Which of 11 crystals that contain zinc has an effective hole mass of 0.305 mₑ, within 0.020 mₑ? To answer this, candidates are calculated one after another with PBE in GPAW. The calculations used crystal structures that had been relaxed beforehand with PBEsol.

The table below lists the band gap of every candidate, taken from earlier calculations.

| candidate | structure | band gap (eV) |
|---|---|---|
| ZnBeSe2 | R3m | 2.351 |
| MgZn2TeS2 | P3m1 | 0.574 |
| MgZn4CdO6 | P3 | 0.926 |
| MgZnSeS | P3m1 | 2.018 |
| MgZnHg2Te4 | Pmm2 | 0.384 |
| ZnCdSn2O6 | R3 | 1.309 |
| ZnCd2HgS4 | P3m1 | 0.670 |
| Zn6Cd2TeSeS6 | Pm | 0.658 |
| Zn4SeS3 | P3m1 | 1.669 |
| Mg2ZnHgTe4 | Cm | 0.952 |
| Zn2HgTe2Se | Imm2 | 0.328 |

The choice was guided by earlier results for crystals that contain zinc, among which those with a larger band gap mostly also have a larger effective hole mass.

The first candidate is Zn2HgTe2Se, and its effective hole mass comes out as 0.090 mₑ. Too low, so a crystal with a larger band gap is tried: MgZn2TeS2, at 0.574 eV, which gives 0.284 mₑ. From a straight line through the last two results, the target should lie at a band gap of about 0.601 eV. Zn6Cd2TeSeS6, at 0.658 eV, is the nearest of those left and gives 0.318 mₑ. This crystal meets the target within the tolerance, which ended the search after three runs.